### The share of Pb replaced by Sn at which PbSe (rock salt) reaches the wanted mean nearest-neighbour distance

We looked for the share of Pb replaced by Sn that brings the mean nearest-neighbour distance of PbSe (rock salt) to 3.092 Å, with a tolerance of 0.004 Å, using PET-MAD-S 1.6 in UPET 0.3.1. The runs were limited to 0, 25, 50, 75 and 100 %, so no other settings were available to us.

We started at 100 % and got 3.015 Å.

The value from the first run, at the extreme setting, was too low. With only one direction left to go, we moved on to 75 %. This run gave 3.036 Å.

Drawing a straight line through the last two results puts the target near 8 %, so we ran the closest available setting, 0 %, and got 3.093 Å.

That is within the tolerance, so the search stops here.

For reference, the following table collects every run described above in the order they were done.

| share replaced (%) | mean nearest-neighbour distance (Å) |
|---|---|
| 100 | 3.015 |
| 75 | 3.036 |
| 0 | 3.093 |